We looked for the biaxial strain in the (010) plane at which ZnCdSeS (Cm) has a minimum direct gap of 1.12 eV, to within 0.01 eV, using PBE in VASP. Runs were only possible at -3, -1.5, 0, +1.5 and +3 %.

A first run was made at 0 % and gave 0.99 eV. The value was below the target. Since the direction was not yet known, we tried +3 % next and got 0.66 eV. The last two runs, joined by a straight line, pointed to about -1.2 %. The next run was at -1.5 %, the nearest available setting, and gave 1.13 eV. The value was within the tolerance, so we stopped after three runs.

The runs described above are collected in the following table, in the order they were made.

\begin{tabular}{lr}
\hline
strain (\%) & minimum direct gap (eV) \\
\hline
0 & 0.99 \\
3 & 0.66 \\
-1.5 & 1.13 \\
\hline
\end{tabular}